The aim is to find, among 12 crystals with the rock-salt structure, a crystal whose lattice parameter a is 5.5463 Å within 0.0900 Å. Each candidate is calculated in turn with PBE in VASP.

The known mean atomic masses of the candidates are listed below.

```
candidate  mean atomic mass (u)
ZnIn                       90.1
CdH                        56.7
NiH                        29.9
BeAs                       42.0
PtAs                      135.0
TaH                        91.0
SnO                        67.4
LaTe                      133.3
OsF                       104.6
MoBi                      152.5
LaBi                      173.9
CuRu                       82.3
```

Within crystals with the rock-salt structure, mean atomic mass and lattice parameter a mostly rise together in earlier results, with a higher mean atomic mass giving a larger lattice parameter a. This guides which candidate comes next.

The first candidate is NiH, and its lattice parameter a comes out as 3.7229 Å. That lies below the target. Choosing a higher mean atomic mass leads to LaTe, at 133.3 u, which gives 6.4854 Å. Linear estimate from the last two results: a mean atomic mass of about 98.1 u. The closest remaining candidate is OsF, at 104.6 u, giving 4.9244 Å. No untried candidate has a mean atomic mass between 104.6 u and 133.3 u, which is where the results so far and the search rule put the wanted crystal. The search therefore stops. Its closest result was 4.9244 Å, for OsF.